Which of these 15 crystals of three elements has a refractive index of 2.275, within 0.070? We calculate the refractive index one candidate at a time with r2SCAN in the unnamed code. Here is the minimum direct gap of each candidate, as found in earlier calculations.

| candidate | structure | minimum direct gap (eV) |
|---|---|---|
| AgGaS2 | P3m1 | 1.52 |
| Ga2CdSe4 | I-4 | 1.95 |
| ThCs2F6 | P-62m | 7.11 |
| Li2PtH6 | Fm-3m | 4.92 |
| Al2AsP | P-4m2 | 1.82 |
| BaWO4 | I4_1/a | 5.29 |
| BeCd3S4 | I-42m | 2.15 |
| Zn2CdTe3 | P3m1 | 1.34 |
| HfGeO4 | C2/m | 4.53 |
| Ca2MgO3 | P-3m1 | 5.18 |
| SiGe5N8 | I-4 | 2.86 |
| YAlO3 | R-3c | 5.72 |
| TiCoSb | half-Heusler | 1.93 |
| K2Na3F5 | I4/mmm | 6.72 |
| ZnSiAs2 | I-42d | 1.43 |

The choice follows a trend seen for crystals of three elements. Earlier results show that a larger minimum direct gap mostly comes with a lower refractive index.

For Ca2MgO3, the first candidate, the refractive index is 1.858. Too low. We move to a smaller minimum direct gap and take HfGeO4, with 4.53 eV, which gives 1.916. Below the target, so a smaller minimum direct gap is next: SiGe5N8 with 2.86 eV. Result: 2.264. That matches the target 2.275 within the tolerance, so this is the crystal we wanted.